We sought the biaxial strain in the (0001) plane at which the band gap of BN (P-6m2) reached 4.39 eV to within 0.01 eV, using rev-vdW-DF2 calculations in Quantum ESPRESSO. Runs were possible only at -2.4, -1.6, -0.8 and 0 %.

The search began at 0 %, with a result of 4.29 eV. Because the first run, at an extreme setting, already gave a value that was too low, the search could only move in one direction. -1.6 % came next and gave 4.37 eV.

The previous step fell short, so -2.4 %, further along, came next. It gave 4.42 eV. Between the neighbouring settings -2.4 % and -1.6 % the result passed the target of 4.39 eV, but both values were outside the tolerance. We therefore recorded -1.6 %, whose value of 4.37 eV was closest, and noted that a straight line between the two results reached the target at about -1.92 %.